The aim here is to find the share of Br replaced by I at which LiBr (rock salt) has a lattice parameter a of 5.8617 Å, within 0.0200 Å, using PBEsol calculations in Quantum ESPRESSO. No intermediate settings are available, as runs are limited to 0, 25, 50, 75 and 100 %.

A first calculation at 100 % returns 5.9021 Å. The first run used a setting at the end of the available range, and its result was too high. Only settings on one side therefore remain, and the next to try is 75 %, which gives 5.8000 Å. No setting meets the tolerance. The target of 5.8617 Å lies between the results for the neighbouring settings 75 % and 100 %, but neither is close enough. The nearer is 100 %, at 5.9021 Å. A straight line between the two results reaches the target at about 90 %.